Screening crystals of space group Fmm2 for a target band gap

In this example we search 9 crystals of space group Fmm2 for one with a band gap of 2.782 eV, within 0.200 eV. Each candidate's band gap is calculated in turn with PBE0@PBE in GPAW. A separate method, PBE, was used to relax the crystal structures before these calculations were run.

For every candidate we already know the mean atomic mass, as shown in the following table.

```
candidate	mean atomic mass (u)
MgZnCd2Se2S2	67
Ca2Cd2SbAsI2	94
ZrSi3O8	25
Si3SnO8	28
Cs2Au2I3Cl3	115
Cs2Au2Br3Cl3	101
Zn2Cd2Se3S	78
Zn2Cd2SeS3	66
Si3CO8	19
```

In earlier results for crystals of space group Fmm2, the mean atomic mass and the band gap mostly move in opposite directions, with a higher mean atomic mass going with a smaller band gap. This tells us which candidate to pick. First, ZrSi3O8: the calculation gives 7.280 eV. We are above the target, so we go to Ca2Cd2SbAsI2, whose mean atomic mass is higher at 94 u. This gives 2.372 eV. A straight line through the last two results puts the target at a mean atomic mass of about 88 u. Of the crystals left, Zn2Cd2Se3S comes nearest, with 78 u, and it gives 2.372 eV. The result is below the target, so the next candidate should have a lower mean atomic mass. We choose Zn2Cd2SeS3, with 66 u, and get 2.781 eV. The result is near enough to 2.782 eV, and this crystal is the one we wanted.